### Finding the biaxial strain in the (0001) plane that gives GeSn4Te4Se (R3m) the wanted density

We want the biaxial strain in the (0001) plane at which GeSn4Te4Se (R3m) has a density of 6.43 g/cm³, within 0.01 g/cm³. The calculations for this are done with PET-OMAD-S in UPET 0.3.1. For this question, the runs are limited to -1.2, 0, +1.2 and +2.4 %. Other settings cannot be computed here.

We start at +1.2 % and get 6.47 g/cm³.

Our result is too high, so we need to move the setting. We know that stretching a crystal usually lowers its density. That points us to +2.4 %, which gives 6.42 g/cm³.

That is close enough to the target of 6.43 g/cm³, so the search stops here after two runs.